This search looks for the share of P replaced by N that brings the lattice parameter a of GaP (zinc blende) to 5.4788 Å within 0.0500 Å, using VASP 6.6.1 with PBE. You can choose from 0, 25, 50, 75 and 100 %. Other settings cannot be run.

To begin, we calculate at 25 %. The result is 5.2700 Å. This is too low. To find out which way the value moves, we make a second run at 50 % and get 5.0366 Å. The last two results, joined by a straight line, point to about 3 %. Running at the nearest available setting, 0 %, gives 5.5056 Å. That is close enough to 5.4788 Å, and the search ends after three runs.